The biaxial strain in the (001) plane at which the minimum direct gap of Sb2O3 (Pccn) reaches 2.06 eV, within 0.02 eV, is sought by calculations with PBEsol in VASP. Calculations can be carried out at 0, +1.5, +3 and +4.5 % and at no other settings.

A value of 2.26 eV results from the initial run at +4.5 %. +1.5 % was chosen next and gave 2.05 eV. It was selected because the first run, made at an extreme setting, gave a value that was too high, which leaves only the settings on one side. This is within the tolerance, and the search ends after two runs. Interpolation between the runs places exactly 2.06 eV at about +1.64 %.